The question was at which strain along [100] under uniaxial stress the uniaxial stress of Pt4Si3Ge (Pm) would reach 1.971 GPa, within 0.400 GPa. Calculations with PBEsol in VASP 6.6.1 were used to answer it. Calculations could be performed at -2.4, -1.2, +1.2 and +2.4 %, and at these settings alone.

The search began at −2.4 %, where the value came out at −4.645 GPa.

The value obtained so far was too low. Since more stretching needs more tensile stress, the next run used −1.2 %, which gave −2.207 GPa.

A straight line through the two most recent runs met the target at roughly +0.9 %. Since +1.2 % was the nearest available setting, it was taken next. It gave 2.042 GPa.

Since the value was within the tolerance, the search concluded, having required three runs in all.